Which of 9 crystals of three elements has an elastic constant C33 of 280 GPa, within 10 GPa? The elastic constant C33 is calculated for one candidate at a time with PET-OMat-S in UPET. The mean nearest-neighbour distance of each candidate, known from earlier calculations, is listed below.

```
candidate         mean nearest-neighbour distance (Å)
Ge2Pb5C3 (R3m)                                 2.4932
BaZn2B2 (I4/mmm)                               2.4308
CrNiTe2 (R3m)                                  2.5328
Zn6Se5S (P3m1)                                 2.4510
CaAuSb (P6_3mc)                                2.9030
V3CrO6 (R3)                                    2.0190
Co3Ni3Pd (R3)                                  2.4651
Sc5TiN6 (P-3m1)                                2.2178
ScVHg (I4mm)                                   2.8965
```

Earlier results for crystals of three elements show that those with a larger mean nearest-neighbour distance mostly have a lower elastic constant C33, which guides the choice of candidates.

1. Calculation begins with Ge2Pb5C3, whose elastic constant C33 is 53 GPa.
2. To raise the result, V3CrO6, with a smaller mean nearest-neighbour distance of 2.0190 Å, is calculated next: 275 GPa.

This crystal is therefore the one sought, and the search ends.